The aim is to identify, from 14 crystals that contain silicon, a crystal whose electronic permittivity equals 3.57 with a tolerance of 0.30. Candidates are calculated one after another with PBEsol in the unnamed plane-wave code. The band gap of each candidate, known from earlier calculations, is listed below.

```
candidate     structure  band gap (eV)
SiGe3Sn2N8           C2            1.3
SiGeSn2O8         I-4m2            1.7
SiO2             P3_121            5.7
CaLa2SiO6           R-3            4.2
LiGaSiSe4           I-4            2.6
Si7GeC8              Pm            1.9
Cd2SiGeP4           I-4            1.2
Hf3SiO8            Immm            2.7
HfSi3O8            C222            4.8
Si3Ge3N8           R-3m            1.6
AlAgSiTe2Se2         C2            1.5
Y2Si2S7            C2/m            1.3
Cs2SiF6           Fm-3m            7.2
Mg2SiGeO6            R3            4.7
```

Among crystals that contain silicon, previous calculations show that a larger band gap generally accompanies a lower electronic permittivity. The selection is informed by this correlation.

We begin with CaLa2SiO6, for which the electronic permittivity is 4.73. Since the result lies above the target, the next candidate should have a larger band gap. The choice is Mg2SiGeO6 (4.7 eV), giving 3.45. The result agrees with 3.57 within the tolerance, so this crystal is the one sought.